Finding the pressure that gives AlBAs2 (R3m) the wanted minimum optical phonon frequency

At which pressure does the minimum optical phonon frequency of AlBAs2 (R3m) come to 58.39 cm⁻¹, within 2.00 cm⁻¹? Calculations with PBEsol in GPAW answer this. Calculations can be run only at the following settings: 0, 5, 10, 15 and 20 GPa.

The first run, at 0 GPa, gives 84.56 cm⁻¹. The starting setting sat at the edge of what is available, and the value it produced is too high. That leaves only settings on one side. Running 10 GPa next gives 68.99 cm⁻¹. From the last two runs, a linear estimate places the target near 16.8 GPa. The run at 15 GPa, the nearest available setting, gives 59.70 cm⁻¹. This is within the tolerance, so the search ends here after three runs.

The runs discussed so far are summarized below, in the sequence in which they were performed.

| pressure (GPa) | min. optical phonon at Γ (cm⁻¹) |
|---|---|
| 0 | 84.56 |
| 10 | 68.99 |
| 15 | 59.70 |